We ask which of 9 crystals that contain titanium has a formation energy of -3.108 eV/atom, within 0.100 eV/atom, and calculate the formation energy one candidate at a time with SevenNet-0 in SevenNet. The table below lists the mean nearest-neighbour distance of every candidate from earlier calculations.

| candidate | structure | mean nearest-neighbour distance (Å) |
|---|---|---|
| ZrHfTiN3 | I4mm | 2.19 |
| ZrTiO4 | Cmmm | 2.01 |
| TiO | C2/m | 2.04 |
| Ti2Al3Cu | Cm | 2.65 |
| TiNbSi4 | F222 | 2.57 |
| CaTi2PbO6 | I-42m | 2.09 |
| Ba2TiPbO6 | Amm2 | 2.15 |
| HfTiO4 | P4/mmm | 2.13 |
| SrYTiB2O7 | R3 | 1.61 |

Earlier results for crystals that contain titanium show that those with a larger mean nearest-neighbour distance mostly have a higher formation energy. This guides the choice of candidates.

1. We begin with TiNbSi4, which gives -0.589 eV/atom.
2. Too high. The next candidate, ZrTiO4, has a smaller mean nearest-neighbour distance (2.01 Å) and yields -3.162 eV/atom.

This crystal meets -3.108 eV/atom, and the search concludes.